This search looks among 9 crystals of two elements for a density of 8.8 g/cm³, within 0.3 g/cm³, calculating one candidate at a time with PBEsol+D4 in GPAW 26.7.0. The table lists the mean atomic mass of each candidate, which is already known.

```
candidate             mean atomic mass (u)
KBr (rock salt)                         60
AlIr (CsCl type)                       110
TiAg (P4/nmm)                           78
KCl (rock salt)                         37
Li2Se (antifluorite)                    31
Al3Cu (P4/mmm)                          36
KI (rock salt)                          83
Fe2Ge (P6/mmm)                          61
HfB2 (P6/mmm)                           67
```

Among crystals of two elements, a higher mean atomic mass has mostly gone with a higher density in earlier results. The search uses this as a guide.

Starting with AlIr, the density comes out as 13.8 g/cm³.

Too high. Next comes Fe2Ge, whose mean atomic mass is lower at 61 u, and it gives 8.4 g/cm³.

A straight line through the last two results puts the target at a mean atomic mass of about 65 u. Of those left, HfB2 comes nearest (67 u), and it gives 11.5 g/cm³.

After three runs, no crystal matching the target of 8.8 g/cm³ was found. The results and the search rule place the required mean atomic mass between 61 u and 67 u. No remaining candidate lies in this interval. Closest so far: Fe2Ge, with 8.4 g/cm³.